Finding the biaxial strain in the (0001) plane that gives AlGa5N6 (P31m) the wanted density

For AlGa5N6 (P31m), the density should come to 5.430 g/cm³, within 0.010 g/cm³, and the task is to find the biaxial strain in the (0001) plane that does this. Calculations are made with PBE in VASP 6.6.1. The calculations can be set up at -0.75, 0, +0.75 and +1.5 %, and at no other settings.

Starting at 0 %, the calculation gives 5.497 g/cm³.

The value so far is too high. Since stretching a crystal usually lowers its density, the next run moves to +0.75 %, which gives 5.434 g/cm³. This meets the target of 5.430 g/cm³ within the tolerance, which ends the search.